The task is to find, among 10 films with (100) faces, one whose surface energy is 0.50 J/m² within 0.07 J/m². The surface energy comes from PBEsol calculations in GPAW, run for one candidate at a time.

For each candidate, the mean nearest-neighbour distance from earlier calculations is as follows.

| candidate | crystal structure | film | mean nearest-neighbour distance (Å) |
|---|---|---|---|
| ZrCuSi2(100) | P4/nmm | 5.5 Å | 2.48 |
| InBi(100) | P4/nmm | 14.7 Å | 3.09 |
| NaAlGe(100) | P4/nmm | 6.2 Å | 2.74 |
| Si2GeC(100) | Pmn2_1 | 5.0 Å | 2.00 |
| Al4CuRu(100) | P2_1/m | 8.2 Å | 2.45 |
| CaGa(100) | Cmcm | 3.9 Å | 2.76 |
| WMoN2(100) | Imm2 | 4.3 Å | 2.07 |
| YNi2B2C(100) | I4/mmm | 5.3 Å | 1.82 |
| LiGaS2(100) | Pmn2_1 | 5.7 Å | 2.24 |
| PdPtSi2(100) | Pmn2_1 | 5.3 Å | 2.39 |

The choice follows a trend seen in earlier results for films with (100) faces: those with a larger mean nearest-neighbour distance mostly have a lower surface energy.

Starting with ZrCuSi2(100), the calculated surface energy is 2.14 J/m².

That is too high, so the next pick has a larger mean nearest-neighbour distance: InBi(100), with 3.09 Å. It gives 0.52 J/m².

That matches the target within the tolerance, so the search stops with this crystal.